**Search over strain along [100] under uniaxial stress for a wanted mean nearest-neighbour distance in MoAsP (Cm)**

Goal: the strain along [100] under uniaxial stress at which MoAsP (Cm) has a mean nearest-neighbour distance of 2.454 Å, within 0.001 Å. Calculations with PBEsol in VASP 6.6.1. Choice of setting is restricted to 0, +0.8, +1.6 and +2.4 %.

At 0 % the result is 2.447 Å. Because stretching a crystal usually moves its atoms apart and the current value is too low, +1.6 % is tried next. It gives 2.461 Å. A straight line through the last two results points to about +0.80 %. +0.8 % is the nearest setting and gives 2.454 Å. This lies within tolerance. No further runs are needed.